### Finding a crystal of the desired minimum direct gap among films with (11-20) faces that contain sulfur

In this section, 8 films with (11-20) faces that contain sulfur were searched for one with a minimum direct gap of 0.68 eV to within 0.07 eV. The runs were made one after another with LDA in GPAW.

For each candidate, the mean nearest-neighbour distance was available from previous calculations, as the table shows.

| candidate | crystal structure | film | mean nearest-neighbour distance (Å) |
|---|---|---|---|
| Zn2SeS(11-20) | P3m1 | 3.8 Å | 2.26 |
| NaLuS2(11-20) | R-3m | 7.6 Å | 2.58 |
| MgSnSeS(11-20) | R3m | 3.9 Å | 2.48 |
| Pb3SeS2(11-20) | P-3m1 | 4.2 Å | 2.69 |
| Pb3TeSeS(11-20) | P3m1 | 6.4 Å | 2.74 |
| CdHgTeS(11-20) | P3m1 | 6.5 Å | 2.52 |
| NaAlSeS(11-20) | R3m | 9.0 Å | 2.43 |
| Hg2TeS(11-20) | R3m | 8.7 Å | 2.54 |

Earlier results for films with (11-20) faces that contain sulfur had shown that those with a larger mean nearest-neighbour distance mostly had a smaller minimum direct gap, and this guided the choice. For CdHgTeS(11-20), the first candidate, the minimum direct gap was 1.35 eV. The value lay above the target. The next candidate therefore had a larger mean nearest-neighbour distance: Pb3SeS2(11-20), with 2.69 Å, which gave 1.73 eV. The result for Pb3SeS2(11-20) moved away from the target, against the rule of thumb, so the mean nearest-neighbour distance was not all that counted. The search went on. Since the result was too high, the search moved to Pb3TeSeS(11-20), a crystal with a larger mean nearest-neighbour distance of 2.74 Å. Its value was 0.72 eV. With this, the crystal in question had been found, and the search concluded.